This brief records a search for the biaxial strain in the (0001) plane that brings the density of BPO4 (P3_121) to 2.82 g/cm³, to within 0.01 g/cm³, using MACE-MPA-0 as implemented in MACE. The runs were restricted to 0, +1, +2 and +3 %, and no other settings can be evaluated.

Starting at +1 %, the value obtained is 2.87 g/cm³. At this stage the result is too high. It is known that stretching a crystal usually lowers its density. The search therefore moves to +3 %, where the value is 2.78 g/cm³. On a linear estimate from the last two runs, about +2.1 % is required. The run at +2 %, closest to this, gives 2.83 g/cm³. With this result inside the tolerance, the search stops.